The target is a lattice parameter a of 7.4952 Å for Cs2TaCl6 (Fm-3m), within 0.0200 Å. We calculate with PBE in VASP to locate the share of Cs replaced by K that gives it. Runs are available at 0, 25, 50, 75 and 100 % and at no other setting.

The search begins at 75 %, which gives 7.2388 Å. The result is too low. One point does not fix the direction, so we test 50 %, which yields 7.3340 Å.

From the last two runs, a linear estimate puts the target at about 8 %. The run at 0 %, the nearest available setting, returns 7.5088 Å. That meets the target of 7.4952 Å within the tolerance, and the search stops after three runs.